## Which of the crystals of space group Fmm2 reaches the wanted mean nearest-neighbour distance

The question here is which of 11 crystals of space group Fmm2 has a mean nearest-neighbour distance of 2.166 Å, within 0.020 Å. The mean nearest-neighbour distance was calculated with PBEsol in the unnamed plane-wave code, for one candidate at a time. The table below lists the mean atomic mass of each candidate, which is already known.

| candidate | mean atomic mass (u) |
|---|---|
| Sn2Se3S | 84.40 |
| Ge2Se3S | 69.04 |
| MnFeCo2B2 | 41.71 |
| Si2Se3S | 54.19 |
| ZrTa3Si2 | 115.04 |
| TiTa3Si2 | 107.81 |
| ZrHfTa2Si2 | 114.63 |
| Ta2V2C3N | 64.23 |
| Pb2Se3S | 113.90 |
| Zr2HfSnSe2O6 | 61.13 |
| La3Gd3Ga2O10 | 66.00 |

In earlier results for crystals of space group Fmm2, the mean atomic mass and the mean nearest-neighbour distance mostly rise together, so that a higher mean atomic mass goes with a larger mean nearest-neighbour distance. We use this to pick candidates.

Starting with Zr2HfSnSe2O6, we obtain a mean nearest-neighbour distance of 2.104 Å. The result falls short of the target, which points to a crystal with a higher mean atomic mass. For Ge2Se3S, with 69.04 u, the value is 2.466 Å. A linear estimate from the last two results places the target near a mean atomic mass of 62.48 u. The closest remaining candidate is Ta2V2C3N, at 64.23 u, which gives 2.139 Å. The linear estimate based on the last two results is a mean atomic mass of about 64.63 u. We therefore calculated La3Gd3Ga2O10, whose mean atomic mass of 66.00 u is the closest among those left, and obtained 2.155 Å. With this result, the crystal is identified after four runs.